The question here is at which biaxial strain in the (001) plane the mean nearest-neighbour distance of Sr2TiSnO6 (Fm-3m) reaches 2.1367 Å, within 0.0020 Å. We answer it with PBEsol calculations in VASP. We can run the calculation at -2, -1, 0, +1 and +2 %, and at no other setting.

The search begins at 0 %, with a result of 2.1263 Å.

The result so far is too low, and stretching a crystal usually moves its atoms apart. On that basis the search continues with +2 %, which returns 2.1355 Å.

Since this is within the tolerance, we stop here.